Task: find the biaxial strain in the (001) plane at which the in-plane stress of Ba2TiSnO6 (P4/mmm) reaches -1.344 GPa, within 0.300 GPa. Each run calculates the in-plane stress with rigid-ion Morse in LAMMPS. Runs are possible only at -1, -0.5, +0.5 and +1 %.

Starting at +1 %, the result is 2.418 GPa.
With the value too high, the search moves toward -0.5 % because more stretching needs more tensile stress. That run gives -1.309 GPa.
That is close enough to -1.344 GPa, and no further runs are made.